**Selecting among crystals that contain indium by band gap**

Task: find which of 14 crystals that contain indium has a band gap of 0.886 eV, within 0.050 eV. Band gap is calculated one candidate at a time with LDA in GPAW 26.7.0. All structures had been relaxed with r2SCAN before these calculations.

The candidates, with their known mean atomic mass:

```
candidate          mean atomic mass (u)
YGaInN3 (Imm2)                       53
AlInAsP (P3m1)                       62
ScInAg2S4 (P2/m)                     63
InCu2Au2Bi (I4mm)                   141
In2O3 (Pbcn)                         56
AlGaIn2S6 (P1)                       52
AlIn3Sb4 (Amm2)                     107
AlIn2SbP2 (Imm2)                     73
In2Ge2Te4S (Cm)                     102
AlInO3 (R3c)                         38
InCu3PdBi (P-6m2)                   103
In2TeS (Pmn2_1)                      97
Nb12Al3In (Pmmm)                     82
AlIn2AsP2 (Cm)                       66
```

The choice is guided by earlier results for crystals that contain indium: where the mean atomic mass is higher, the band gap is mostly smaller. InCu2Au2Bi is calculated first and gives 0.000 eV. The result is below target. Next is InCu3PdBi, with a lower mean atomic mass of 103 u, giving 0.000 eV. To raise the value, AlIn2AsP2 (mean atomic mass 66 u, so lower) is tried: 0.701 eV. Linear estimate: mean atomic mass near 56 u. The nearest remaining candidate, In2O3 at 56 u, gives 0.866 eV. The target is met within the tolerance, and this crystal ends the search.